**Screening crystals of space group Imm2 by maximum atomic spin moment**

One at a time, 9 crystals of space group Imm2 are calculated with PBE in VASP until one reaches a maximum atomic spin moment of 1.62 μB, within 0.07 μB. The crystal structures were relaxed beforehand with PBEsol.

For each candidate, the density of states near the Fermi level from earlier calculations is as follows:

```json
[
  {"candidate": "CrHg2Ge2", "DOS within 0.2 eV of the Fermi level (states/eV per atom)": 0.3},
  {"candidate": "KCrBiO3", "DOS within 0.2 eV of the Fermi level (states/eV per atom)": 0.3},
  {"candidate": "CoNiCu2", "DOS within 0.2 eV of the Fermi level (states/eV per atom)": 1.0},
  {"candidate": "CoNiCu", "DOS within 0.2 eV of the Fermi level (states/eV per atom)": 1.2},
  {"candidate": "Co3Pd", "DOS within 0.2 eV of the Fermi level (states/eV per atom)": 0.9},
  {"candidate": "Zn2CrGe2", "DOS within 0.2 eV of the Fermi level (states/eV per atom)": 0.3},
  {"candidate": "FeCoNi", "DOS within 0.2 eV of the Fermi level (states/eV per atom)": 1.1},
  {"candidate": "CrCd2Ge2", "DOS within 0.2 eV of the Fermi level (states/eV per atom)": 0.4},
  {"candidate": "CoNiPt", "DOS within 0.2 eV of the Fermi level (states/eV per atom)": 0.9}
]
```

Earlier results for crystals of space group Imm2 show that a higher density of states near the Fermi level mostly goes with a smaller maximum atomic spin moment. This guides the choice. The first candidate is CoNiPt, with a maximum atomic spin moment of 1.83 μB. The value exceeds the target, which points to a higher density of states near the Fermi level. CoNiCu2, with 1.0 states/eV per atom, gives 1.59 μB. With this result, the crystal sought is found after two runs.